## Pressure as a handle on the volume per atom of ScHO2 (Cmc2_1)

Here's the question: at which pressure does the volume per atom of ScHO2 (Cmc2_1) reach 9.7 Å³, to within 0.1 Å³? We answer it with CHGNet 0.3.0+D3(BJ) calculations in the chgnet package. Here the choice is fixed in advance: a run is possible at 0, 2, 4 and 6 GPa and at no other setting.

First we try 0 GPa, which gives 10.5 Å³.

We are too high at this point. The physics helps here: pressure lowers the volume per atom. So we move to 4 GPa, and that gives 9.9 Å³.

A linear estimate from the last two runs points to about 5.3 GPa. Taking the nearest available setting, 6 GPa, we get 9.7 Å³.

So we are within the tolerance of the target and can stop here.